Setting the strain normal to the plane of WS2 (R3m) by varying the biaxial strain in the (10-10) plane

We determine the biaxial strain in the (10-10) plane at which WS2 (R3m) has a strain normal to the plane of -0.581 %. The tolerance is 0.060 %. Calculations use rev-vdW-DF2 as implemented in VASP. Calculations are available only at -2, -1, +1 and +2 %.

We begin with -2 %, which gives 0.603 %. The current result is too high. It is known that a crystal that is stretched in a plane usually gets thinner across it. This points to -1 %, which yields 0.294 %. A straight line through the last two runs reaches the target near +1.8 %. The nearest available setting is +2 %. It gives -0.565 %. The target, -0.581 %, is thus met within the tolerance. In total the search took three runs.

The following table records each run in the sequence in which it was carried out.

| strain (%) | normal strain (%) |
|---|---|
| -2 | 0.603 |
| -1 | 0.294 |
| 2 | -0.565 |